The aim was to find the biaxial strain in the (11-20) plane at which the in-plane stress of CdO (wurtzite) reached -0.69 GPa, within 0.10 GPa. This was answered with PBEsol calculations in VASP 6.6.1. The set of settings was fixed in advance at -2, -1, +1 and +2 %, so runs could be made at these values only.

The first run, at +2 %, gave 1.70 GPa. The next setting, +1 %, was chosen on the side indicated by the fact that more stretching needs more tensile stress, as the value so far was too high. It gave 0.77 GPa.

A linear estimate from the last two runs put the target at about -0.6 %. The run was made at -1 %, the nearest available, and gave -0.65 GPa. This was close enough to -0.69 GPa, and the search was closed after three runs.